Locating the biaxial strain in the (001) plane that yields a desired density for HfSiC2 (P-4m2)

We determine the biaxial strain in the (001) plane at which HfSiC2 (P-4m2) attains a density of 7.30 g/cm³ to within 0.01 g/cm³, using PBEsol in Quantum ESPRESSO. Calculations are available only at -0.75, 0, +0.75 and +1.5 %.

The first run, at 0 %, gives 7.41 g/cm³. The value obtained so far is too high. It is known that stretching a crystal usually lowers its density, so the search moves to +0.75 % and obtains 7.35 g/cm³. From a straight line through the last two runs, the target lies near +1.37 %. Running at the nearest setting, +1.5 %, yields 7.30 g/cm³. This value falls inside the tolerance, which concludes the search.